Screening crystals that contain aluminium for a target volume per atom

Task: find which of 15 crystals that contain aluminium has a volume per atom of 15.5 Å³, within 0.5 Å³. The volume per atom is calculated for one candidate at a time with PET-OMAD-S in UPET. Each candidate is listed with its known mean atomic mass:

```
candidate	structure	mean atomic mass (u)
HfAl	Cmcm	102.7
AlBAs2	P3m1	46.9
Al3InBAs5	R3m	58.1
ScAlAu2	Heusler	116.5
AlGa7N8	P3m1	39.2
ScAlInN3	Cm	38.1
YAlO3	R-3	32.8
Al5InN6	C2/m	27.8
Al2Mo	Fmmm	50.0
AlGa2In2N5	Imm2	46.6
Al5GaAs5P	Pm	50.9
AlIn2Sb2P	P3m1	88.5
Al3GaAs3P	Pmm2	50.8
AlGaAg2S4	I-4	55.1
AlTlAsP	Pmm2	84.3
```

Earlier results for crystals that contain aluminium indicate that those with a higher mean atomic mass mostly have a larger volume per atom, and the search uses this.

The search starts with AlGa2In2N5, whose volume per atom comes out as 12.7 Å³.

This is too low, so the next candidate has a higher mean atomic mass: Al3InBAs5, with 58.1 u. It gives 22.1 Å³.

From a straight line through the last two runs, the target lies near a mean atomic mass of 50.0 u. Al2Mo (50.0 u) is nearest among the rest and gives 15.3 Å³.

The crystal therefore meets the target 15.5 Å³, which completes the search.